We ask what pressure brings the lattice parameter c of SiSn3O8 (P2/m) to 9.1337 Å, allowing a deviation of 0.0100 Å. The answer is sought through calculations with rigid-ion Morse in LAMMPS. The search is confined to the settings 0, 5, 10 and 20 GPa, since these are the only ones at which a run can be made.

Starting at 0 GPa, one obtains 9.2499 Å. It is known that pressure usually shortens the lattice parameters. With the current value too high, this fixes the side on which the search must continue, and the run with 5 GPa returned 9.1905 Å. Drawing a straight line through the last two points, one expects the target near 9.8 GPa. The run at 10 GPa, the nearest setting to this, yields 9.1343 Å. This lies within the tolerance, and the search ends here.